### A screen of crystals that contain oxygen for a desired band gap

Calculations with PBE in VASP 6.6.1 are used to search 11 crystals that contain oxygen for one whose band gap comes to 5.856 eV, allowing a deviation of 0.200 eV, with one candidate calculated at a time. The crystal structures used in these calculations had previously been relaxed with r2SCAN. Already known for each candidate is the mean atomic mass, which the following table lists.

```
candidate   structure  mean atomic mass (u)
In2CdSiO6       P-6m2                    47
ScAsO4            I-4                    31
SiO2             Pbcn                    20
Mg4ZnO5          C2/m                    24
In2Pb3O6       I4/mmm                    86
HfNb2Pb3O9       Cmmm                    75
LuInSi2O7          C2                    42
SnPbO3           Cmcm                    75
InAu3O2          Cmme                   123
Si3GeO8            P3                    24
BaSr2Sn3O6         C2                    64
```

Among crystals that contain oxygen, a higher mean atomic mass has mostly gone together with a smaller band gap in earlier results, which provides a guide for the search.

The search opens with SnPbO3, for which the band gap comes to 2.011 eV. Because the value is below the target, Mg4ZnO5 is tried next, since its mean atomic mass of 24 u is lower. It returns 3.589 eV. The result lies below the target, so the next candidate should have a lower mean atomic mass. This is SiO2, whose mean atomic mass is 20 u, and it yields 5.790 eV. This crystal is therefore the one that was sought, and the search ends here.